Problem: find the strain along [111] under uniaxial stress for which the calculated transverse strain of InP (zinc blende) lies within 0.060 % of 0.613 %. Method: PBEsol, in VASP. Only the following settings are available for runs: -2.4, -1.2, +1.2 and +2.4 %.

We begin at +2.4 % and obtain -0.532 %. At this stage the value is too low. Physics helps with the next step: a crystal that is stretched in one direction usually shrinks across it. We therefore choose +1.2 %, which gives -0.274 %.

Drawing a straight line through the last two results, we expect the target near -2.9 %. We run at -2.4 %, the closest setting available, and obtain 0.582 %. That is within the tolerance, and the search is complete.